The mean nearest-neighbour distance of Ga2O3 (C2/m) depends on the biaxial strain in the (001) plane, and MACE-MPA-0 runs in MACE are used to find where it reaches 1.8991 Å, within 0.0007 Å. The workflow accepts 0, +1, +2 and +3 % as settings and no others.

The initial run is made at 0 % and gives 1.8855 Å. +1 % is chosen next because the value is too low and stretching a crystal usually moves its atoms apart. The calculation returns 1.8898 Å.

From the last two runs, a linear estimate places the target at about +3.2 %. At +3 %, the nearest setting available, the result is 1.8994 Å. With this result inside the tolerance, the workflow finishes after three runs.